# Finding the right share of Se replaced by S for a chosen transverse speed of sound in MgSe (wurtzite)

The question here is which share of Se replaced by S brings the transverse speed of sound of MgSe (wurtzite) to 3.089 km/s, within 0.040 km/s. We answer it with PET-MAD-S 1.6 calculations in UPET. Results can be obtained for 0, 33.3, 50, 83.3 and 100 % and nothing in between.

A first calculation at 50 % yields 2.602 km/s. That is too low, and a single run does not show which way to go, so the next run is at 100 %. It gives 3.093 km/s. This is close enough to the target of 3.089 km/s, and the search stops. An interpolation between the runs suggests that exactly 3.089 km/s would come at about 99.6 %.